# Adjusting biaxial strain in the (001) plane to reach a target band gap in MgCl2 (rutile)

The question is: what biaxial strain in the (001) plane brings the band gap of MgCl2 (rutile) to 4.112 eV, to within 0.009 eV? The calculations use PBE+D3 in CP2K. For this question, the set of allowed settings is fixed: -2, -1, 0, +1 and +2 %.

Starting at 0 %, the calculation gives 4.155 eV. This is too high. One run does not show which direction to go, so a second run is made at -2 %. It gives 4.253 eV. A straight line through the last two runs reaches the target at about +0.9 %. The nearest available setting is +1 %, and it gives 4.114 eV. This is within the tolerance, so the search ends.